We look for the shear strain between [110] and [001] that brings the minimum direct gap of ZnS (zinc blende) to 2.02 eV within 0.01 eV, using PBEsol in the unnamed plane-wave code. Runs are possible at 0, +2.25, +4.5 and +6.75 %, and at no other setting.

The first run, at 0 %, gives 2.09 eV. We start at the end of the available settings, and the value comes out too high. The remaining settings all lie on one side, so we take +2.25 % next and find 2.02 eV. The result meets the target 2.02 eV within the tolerance, and we stop here after two runs.